Search over strain along [1-100] under uniaxial stress for a target uniaxial stress in GaIn3Te2Se2 (P3m1)

The question addressed here is what strain along [1-100] under uniaxial stress gives GaIn3Te2Se2 (P3m1) a uniaxial stress of 0.5 GPa, within 0.1 GPa. It is answered by a sequence of PBE+D3(BJ) calculations in GPAW. Calculations are available only at the following settings: -2, -1, +1 and +2 %.

The first run, at -1 %, gives -0.6 GPa. So far the result is too low. It is known that more stretching needs more tensile stress. The search therefore moves to +1 %, which yields 0.5 GPa. This is close enough to the target of 0.5 GPa to satisfy the tolerance. The search therefore ends, having required two runs.